This section records a search for the pressure at which the lattice parameter b of TaNbAsP (Imm2) equals 3.352 Å to within 0.002 Å. All runs used LDA in VASP 6.6.1. The answer has to come from runs at 0, 2.5, 5, 7.5 and 10 GPa, as I cannot run at any other setting.

At 0 GPa, the first run gives 3.380 Å.

The current value is too high. From physics, pressure usually shortens the lattice parameters. The next setting is therefore 5 GPa, and there the value is 3.361 Å.

A straight line through the last two runs reaches the target at about 7.4 GPa. The nearest setting available is 7.5 GPa, which gives 3.352 Å.

I accepted this value, since it lies within the tolerance, and made no further runs.

The table below records every run, in the order in which I performed them.

| pressure (GPa) | b (Å) |
|---|---|
| 0 | 3.380 |
| 5 | 3.361 |
| 7.5 | 3.352 |